## Selection among crystals that contain oxygen of a crystal with a prescribed minimum direct gap

A minimum direct gap of 1.327 eV, within 0.080 eV, is to be found among 11 crystals that contain oxygen. Calculations with PBE in the unnamed code are carried out for one candidate at a time.

From earlier calculations, the formation energy is known for each of the candidates. The table below gives these values.

```
candidate           formation energy (eV/atom)
LiAu7O4 (C2/m)                          -0.175
BaSrTi2O6 (Fm-3m)                       -3.110
V2Ag4O7 (P-3m1)                         -1.150
Ge3Se2O4 (C2)                           -1.030
BaSrTiPbO6 (Pmm2)                       -2.362
Zn3Sn2O5 (Imm2)                         -1.167
YAl2BiO6 (I-42m)                        -2.626
Ta2O5 (I4/mmm)                          -2.728
AlInCu2O4 (P-3m1)                       -1.476
BaSrHfSnO6 (F-43m)                      -2.751
MgZn2O3 (P6_3mc)                        -1.822
```

The choice is guided by a trend seen in earlier results for crystals that contain oxygen: among them, a higher formation energy mostly goes with a smaller minimum direct gap. The calculation is first performed for LiAu7O4, yielding a minimum direct gap of 0.376 eV. A crystal with a lower formation energy is needed because the last value is too low. The choice falls on V2Ag4O7 (formation energy -1.150 eV/atom), which gives 0.631 eV. To raise the result, a crystal with a lower formation energy is required, and MgZn2O3, with -1.822 eV/atom, is selected. It gives 1.345 eV. The result lies within the tolerance of the target, so this is the crystal that was looked for, and the search is concluded after three runs.